### Reaching a target volume per atom for MoSeS (P3m1) by varying the biaxial strain in the (0001) plane

This section asks which biaxial strain in the (0001) plane gives MoSeS (P3m1) a volume per atom of 19.4 Å³, within 0.1 Å³. Each run is a PBE+D3(BJ) calculation in VASP 6.6.1. Runs are only possible at the following settings: -3, -1.5, 0, +1.5 and +3 %.

At -1.5 %, the starting point, the result is 18.0 Å³.
So far the value is too low. Since stretching a crystal usually gives it more volume, the next run moves to the side that this points to, with +1.5 %, and gives 18.9 Å³.
A straight line through the last two runs reaches the target at about +3.2 %. The nearest available setting is +3 %, which gives 19.4 Å³.
With the result inside the tolerance around the target of 19.4 Å³, the search is complete.

Here are all of the runs from this part, in the order in which they were made.

```
strain (%)  volume per atom (Å³)
-1.5                        18.0
1.5                         18.9
3                           19.4
```